### Selection from crystals that contain gallium on the basis of minimum direct gap

For a set of 11 crystals that contain gallium, a candidate with a minimum direct gap of 3.6 eV, within 0.1 eV, was sought. The calculations were performed with VASP 6.6.1 and r2SCAN, one candidate at a time. Below, the volume per atom known from earlier calculations is tabulated for each of the candidates.

| candidate | structure | volume per atom (Å³) |
|---|---|---|
| LiGaO2 | P6_3/mmc | 10.809 |
| AlGa3As3P | Cm | 22.126 |
| Y2GaN3 | I4/mmm | 13.333 |
| Ga2TeSe | Ima2 | 26.569 |
| GaIn2As2P | Imm2 | 25.568 |
| AlGaO3 | Pnma | 9.273 |
| Al2Ga2InAs5 | R3m | 23.908 |
| Al5GaAs6 | P3m1 | 22.855 |
| Al2Ga3Sb5 | C2 | 29.163 |
| AlGaIn2As4 | P-42m | 25.503 |
| ZnGaIn3CdO8 | R3m | 12.794 |

Candidates were selected with the help of earlier results for crystals that contain gallium, which show that a larger volume per atom mostly coincides with a smaller minimum direct gap.

1. Initially, AlGaIn2As4 was calculated, and its minimum direct gap was found to be 0.7 eV.
2. The result lay below the target. Accordingly, a candidate with a smaller volume per atom was selected, namely AlGaO3 (9.273 Å³), which gave 3.6 eV.

This crystal is therefore the one that was sought, and the search was ended.